Our aim was to tune the biaxial strain in its plane until the minimum direct gap of Mo2SeS3 (single layer) came within 0.03 eV of 1.72 eV. All runs were done in tblite 0.8.0 with GFN1-xTB. Our choice was restricted to the settings we could actually run, which were -2.4, -1.2, 0, +1.2 and +2.4 %.

The first run, at +2.4 %, gives 1.15 eV. The value from the first run, at the extreme setting, was too low. With only one direction left to go, we moved on to 0 %. This run gave 1.40 eV.

Following a straight line through the two latest points, the target should be at roughly -3.1 %. At -2.4 %, the closest setting available, we get 1.71 eV. We stopped here, since this result is within the tolerance. In total the search took three runs.

For reference, the following table collects every run described above in the order they were done.

\begin{tabular}{lr}
\hline
strain (\%) & minimum direct gap (eV) \\
\hline
2.4 & 1.15 \\
0 & 1.40 \\
-2.4 & 1.71 \\
\hline
\end{tabular}